Which of 12 crystals that contain molybdenum has a density of 13.294 g/cm³, within 0.300 g/cm³? The density is calculated for one candidate at a time, with PBE in GPAW 26.7.0.

The mean atomic mass is already known for every candidate:

| candidate | mean atomic mass (u) |
|---|---|
| TiNbMo (I4mm) | 79 |
| TiCoNiMo (F-43m) | 65 |
| WMoC2 (Imm2) | 76 |
| TiMoSi2Ge2 (F222) | 58 |
| Nb2Mo2SeS5 (Pm) | 62 |
| Al2Mo (P6/mmm) | 50 |
| VMoN2 (P4/mmm) | 44 |
| WMoC2 (P-6m2) | 76 |
| AlMo4Se8 (F-43m) | 80 |
| MoSi2 (P6_422) | 51 |
| WMo2 (CdI2 type) | 125 |
| Ti2NbMoC4 (Cmm2) | 42 |

Earlier results for crystals that contain molybdenum show a trend. Those with a higher mean atomic mass mostly have a higher density. This guides the choice of the next candidate. First: Nb2Mo2SeS5. Result: 5.801 g/cm³. The result is below the target. WMo2 has a higher mean atomic mass (125 u) and is tried next. It gives 13.100 g/cm³. This crystal fits. The search is complete after two runs.